**Locating a desired value of density among crystals that contain niobium**

Among 9 crystals that contain niobium, a crystal with a density of 9.26 g/cm³, within 0.10 g/cm³, was sought by calculating the density of one candidate after another with PET-MAD-S 1.6 in UPET. The table below gives the known mean atomic mass of every candidate.

| candidate | structure | mean atomic mass (u) |
|---|---|---|
| TaNbO4 | Pmn2_1 | 56.3 |
| TaNb3P4 | C2 | 72.9 |
| Nb3Rh | Pm-3n | 95.4 |
| TiNb3Al2C2 | P3m1 | 50.6 |
| NbGaC2 | P-3m1 | 46.7 |
| TaNb3VN5 | R3m | 58.1 |
| Ta3Nb2Si5 | Immm | 86.9 |
| Ba2ScNbO6 | P4/mmm | 50.9 |
| TaNb3W4 | Cmmm | 149.4 |

In earlier results for crystals that contain niobium, the mean atomic mass and the density mostly rise together, and this relation guided which candidate came next.

A calculation for TaNb3P4, the first candidate, yields 7.61 g/cm³.

The value being too low, the search turns to Nb3Rh, which has a higher mean atomic mass (95.4 u). Its calculated value is 9.32 g/cm³.

This crystal is therefore the one that was sought, and the search ended there.